Among 10 crystals of space group P-3m1, one with a maximum zone-centre phonon frequency without LO shift of 377.71 cm⁻¹ is sought, within 20.00 cm⁻¹. The candidates are calculated one by one with SevenNet-l3i5 in SevenNet. Each candidate has a known volume per atom from previous calculations. The table shows these values.

| candidate | volume per atom (Å³) |
|---|---|
| In3CuAu2 | 22.0 |
| Dy2CF2 | 15.0 |
| ZnSn2O3 | 14.0 |
| HfCrN2 | 10.6 |
| Li2AuCl3 | 18.9 |
| Ga3Te2S | 23.9 |
| Al3Te2S | 21.8 |
| LaLuAl2O6 | 12.5 |
| NbAl | 17.5 |
| AlGaHg2O4 | 13.1 |

Among crystals of space group P-3m1, a larger volume per atom usually goes with a lower maximum zone-centre phonon frequency without LO shift. The search uses this to pick the next candidate. The search starts with Al3Te2S. The result is 253.72 cm⁻¹. The value falls short of the target. The search moves to a smaller volume per atom. Li2AuCl3 has 18.9 Å³ and gives 355.42 cm⁻¹. From a straight line through the last two results, the volume per atom should be about 18.3 Å³. NbAl, with 17.5 Å³, is the nearest one left. It gives 370.42 cm⁻¹. This matches the target of 377.71 cm⁻¹ within the tolerance. The search ends with this crystal.